Out of 13 crystals that contain oxygen, the goal is one with a density of 3.3 g/cm³, within 0.2 g/cm³. Candidates are calculated one after another with PBE in VASP. The mean atomic mass is already known for every candidate, as listed below.

```
candidate   structure  mean atomic mass (u)
Ir3RuO8           R-3                 67.14
TaPb2BiO6         R-3                 90.03
Ga3InB4O12        R32                 27.96
LiMnPO4          Pnma                 22.41
Li2GaInO4       P-6m2                 32.80
SrTiSnPbO6        R3m                 55.74
CaBe3O4         P-62c                 16.39
LiLa2RuO6      P2_1/c                 48.18
YAl3O6           C2/m                 26.58
ScBi3O6            R3                 76.79
ZrSi2SnO8       I-4m2                 32.84
Sc2O3            Pnma                 27.58
Li3NbGa3O8       R-3m                 30.06
```

What helps in picking candidates is that, for crystals that contain oxygen, earlier results mostly pair a higher mean atomic mass with a higher density.

The calculation for YAl3O6, the first candidate, gives 3.8 g/cm³. The result is above the target, so I moved to a crystal with a lower mean atomic mass, namely LiMnPO4 (22.41 u). That gives 3.4 g/cm³. So this crystal is the one, found after two runs.